### AlCuO2 (R-3m): mean nearest-neighbour distance as a function of pressure

A search was made for the pressure that brought the mean nearest-neighbour distance of AlCuO2 (R-3m) to 1.8231 Å, within 0.0020 Å, using calculations with rigid-ion Morse in LAMMPS. Runs were possible only at the following settings: 0, 4, 8, 12 and 16 GPa.

Starting at 0 GPa, the calculation gave a value of 1.8588 Å.

The current value was too high, and because pressure usually brings the atoms closer together, the search turned to the side this implied. At 8 GPa the result was 1.8393 Å.

A straight line through the last two results reached the target at about 14.6 GPa. The nearest available setting was 16 GPa, which gave 1.8234 Å.

This met the target of 1.8231 Å within the tolerance, and no further runs were made.